Finding a crystal with a chosen Fermi velocity among crystals that contain aluminium

Among 11 crystals that contain aluminium, one with a Fermi velocity of 4.28 ×10⁵ m/s, within 0.30 ×10⁵ m/s, is to be found. Candidates are calculated one by one with MS2 in VASP. Earlier calculations give the volume per atom of each candidate, listed in the table below.

| candidate | structure | volume per atom (Å³) |
|---|---|---|
| MnAl | CsCl type | 12.5 |
| Al2Pt | antifluorite | 17.1 |
| AlCuIr | half-Heusler | 14.8 |
| AlCuAgRh | F-43m | 13.9 |
| AlTc2 | I4/mmm | 13.8 |
| AlAs | rock salt | 18.0 |
| AlPt | CsCl type | 14.3 |
| TiAl | P4/mmm | 16.0 |
| TiNbAlC | R3m | 14.2 |
| GaAlSb2 | C222 | 22.7 |
| Al2Ni | antifluorite | 14.9 |

Earlier calculations on crystals that contain aluminium show that the Fermi velocity mostly increases with the volume per atom. This rule, which we apply only to crystals that contain aluminium, guides the choice. A calculation for Al2Ni comes first and yields 9.15 ×10⁵ m/s. The result is above the target. The next candidate should have a smaller volume per atom, so we take MnAl (12.5 Å³) and obtain 3.35 ×10⁵ m/s. Drawing a straight line through the last two points, we expect the target near a volume per atom of 12.9 Å³. The closest remaining candidate is AlTc2, at 13.8 Å³, which yields 4.17 ×10⁵ m/s. This is the crystal we were looking for, so the search ends after three runs.